The target is an effective hole mass of 0.56 mₑ, within 0.01 mₑ, and the candidates are 12 crystals that contain tellurium. Calculations with GLLB-SC in GPAW are run for one candidate after another. Before these calculations, the structures had been relaxed with a different method, HSE06. Before the search begins, the band gap of each candidate is taken from earlier calculations and listed in the table that follows.

<table>
<tr><th>candidate</th><th>structure</th><th>band gap (eV)</th></tr>
<tr><td>GaCuTe2</td><td>I-42d</td><td>0.95</td></tr>
<tr><td>PbTe</td><td>rock salt</td><td>1.48</td></tr>
<tr><td>Mg2ZnCdTe4</td><td>Cm</td><td>2.45</td></tr>
<tr><td>BeTe</td><td>zinc blende</td><td>3.11</td></tr>
<tr><td>Mg5TeSe4</td><td>I4/m</td><td>3.39</td></tr>
<tr><td>ZnTe</td><td>P6_422</td><td>0.74</td></tr>
<tr><td>ZnTe</td><td>wurtzite</td><td>1.89</td></tr>
<tr><td>Ba5TeSe4</td><td>I4/m</td><td>3.77</td></tr>
<tr><td>Ga2Te2Se</td><td>Cc</td><td>2.21</td></tr>
<tr><td>SnPb5Te6</td><td>C2/m</td><td>1.05</td></tr>
<tr><td>AlCuTe2</td><td>I-42d</td><td>2.42</td></tr>
<tr><td>ZnTe</td><td>zinc blende</td><td>1.87</td></tr>
</table>

The choice of candidates is guided by earlier results for crystals that contain tellurium: there, a larger band gap mostly comes with a larger effective hole mass.

For the first candidate, BeTe, the calculation gives 0.30 mₑ.

The result is below the target. The search therefore moves to a crystal with a larger band gap, Ba5TeSe4 (3.77 eV), which gives 0.57 mₑ.

The search is complete after two runs, because this crystal matches the target within the tolerance.